This search targets a surface energy of 1.958 J/m², within 0.010 J/m², for TiAu2 (I4/mmm). The variable is the thickness of a film with (001) faces, and PBEsol calculations in Quantum ESPRESSO 7.5 supply each value. Runs are available at 4.2, 8.5, 12.7 and 16.9 Å and at no other settings.

The search starts at 4.2 Å, where the result is 1.736 J/m².
The initial run, at the extreme setting, undershoots. Since nothing lies further out, the search continues inward with 8.5 Å, which returns 1.954 J/m².
This meets the target of 1.958 J/m² within the tolerance, so no further runs are needed.